We seek the biaxial strain in the (0001) plane for which the calculated mean nearest-neighbour distance of ScTaC2 (R-3m) equals 2.226 Å within 0.001 Å. All runs use PBEsol in VASP 6.6.1. The admissible settings are -0.8, 0, +0.8 and +1.6 %, and no values between them are computed.

A first calculation at +1.6 % gives 2.250 Å. So far the value is too high. It is known that stretching a crystal usually moves its atoms apart. The search therefore moves to +0.8 %, with the result 2.242 Å. From a linear estimate based on the last two runs, the target should be reached at roughly -0.80 %. The nearest available setting is -0.8 %, so the next run is made there. It gives 2.226 Å. This agrees with the target of 2.226 Å to within the tolerance, which ends the search after three runs.